The question here is which of 11 crystals of space group P-4m2 that contain bismuth reaches a formation energy of -0.406 eV/atom, give or take 0.030 eV/atom. We calculated the formation energy one candidate at a time, using PET-OMat-S in UPET.

We start from the mean nearest-neighbour distances of the candidates, which were calculated before:

\begin{tabular}{lr}
\hline
candidate & mean nearest-neighbour distance (Å) \\
\hline
LaGdPt2Bi2 & 2.9651 \\
B2BiAs & 2.1959 \\
Ca2HfMnBi4 & 3.0970 \\
Ca2TiMnBi4 & 3.0690 \\
LiNd2AgBi4 & 3.1174 \\
SrHfBi4Sb2 & 3.2799 \\
Li4Ag2BiSb & 2.8989 \\
Al2GaBiSb4 & 2.7511 \\
Ni2BiBr & 2.4693 \\
Ca2ZrMnBi4 & 3.1147 \\
Ca2ScMnBi4 & 3.1279 \\
\hline
\end{tabular}

To pick candidates, we used a trend from earlier results for crystals of space group P-4m2 that contain bismuth. There, a larger mean nearest-neighbour distance mostly comes with a lower formation energy.

We started with LiNd2AgBi4, which gives -0.594 eV/atom. Since this is too low, the next candidate should have a smaller mean nearest-neighbour distance. We chose LaGdPt2Bi2 (2.9651 Å) and got -0.995 eV/atom. This goes against the rule of thumb: LaGdPt2Bi2 takes us further from the target. Clearly the mean nearest-neighbour distance does not decide everything, so we continued. As the value lies below the target, the search continued with Al2GaBiSb4, which has a smaller mean nearest-neighbour distance of 2.7511 Å and gives 0.004 eV/atom. From a straight line through the last two results, the target lies at a mean nearest-neighbour distance of about 2.8389 Å. The nearest candidate left is Li4Ag2BiSb, with 2.8989 Å, giving -0.400 eV/atom. That is close enough, so this is the one.